Which of 8 crystals of space group Pm has a volume per atom of 36.436 Å³, to within 0.600 Å³? Each candidate is calculated in turn with PBEsol in the unnamed code.

The mean atomic mass of each candidate is already known and is listed below.

| candidate | mean atomic mass (u) |
|---|---|
| AlGa2InSbAs3 | 78 |
| Ta3NiSi4 | 89 |
| Mn3CoB4 | 33 |
| Al4Ga2Sb3AsP2 | 62 |
| Zn3CdO4 | 47 |
| Cs3RbPb4Br12 | 114 |
| Mn3WAs2P2 | 70 |
| ScAl2GaN4 | 28 |

Earlier results for crystals of space group Pm show that those with a higher mean atomic mass mostly have a larger volume per atom, which guides the choice of candidate.

The first calculation, for Mn3CoB4, gives a volume per atom of 7.939 Å³. Since this lies below the target, the next candidate is Cs3RbPb4Br12, with a higher mean atomic mass of 114 u. It gives 36.201 Å³. With this result the crystal sought has been found, and the search ends.